**Solution: choosing among films that contain molybdenum by density of states near the Fermi level**

Problem: which of 13 films that contain molybdenum has a density of states near the Fermi level of 0.569 states/eV per atom, to within 0.020 states/eV per atom? We calculate the density of states near the Fermi level with r2SCAN in VASP, one candidate at a time. Previous calculations have already given the mean nearest-neighbour distance of all candidates, summarised below.

| candidate | crystal structure | film | mean nearest-neighbour distance (Å) |
|---|---|---|---|
| ZrMo2N3(010) | Cmc2_1 | 22.5 Å | 2.161 |
| W3Mo2(010) | Fmmm | 6.7 Å | 2.682 |
| WMoC(100) | Pca2_1 | 9.0 Å | 2.076 |
| WMoSi4(010) | Cmmm | 11.7 Å | 2.541 |
| Nb3MoCN2(100) | I4mm | 8.7 Å | 2.116 |
| TaMo2(100) | Fmmm | 6.3 Å | 2.589 |
| MoB(001) | Cmcm | 9.2 Å | 2.043 |
| TiMoN2(10-10) | P-3m1 | 7.4 Å | 2.072 |
| WMo(010) | Cmme | 4.5 Å | 2.586 |
| AlMoB(001) | Cmcm | 7.7 Å | 2.147 |
| Pt2Mo(001) | Immm | 12.4 Å | 2.716 |
| Ni2MoSi3(11-20) | R3m | 3.7 Å | 2.258 |
| AlWMo(100) | I4mm | 6.5 Å | 2.546 |

Among films that contain molybdenum, a larger mean nearest-neighbour distance has so far mostly gone with a higher density of states near the Fermi level. This guides the choice of the next candidate.

Starting with ZrMo2N3(010), we find a density of states near the Fermi level of 0.350 states/eV per atom. The result is below target, so Ni2MoSi3(11-20), with a larger mean nearest-neighbour distance of 2.258 Å, is next. It gives 0.566 states/eV per atom. This crystal matches the target of 0.569 states/eV per atom, and the search ends after two runs.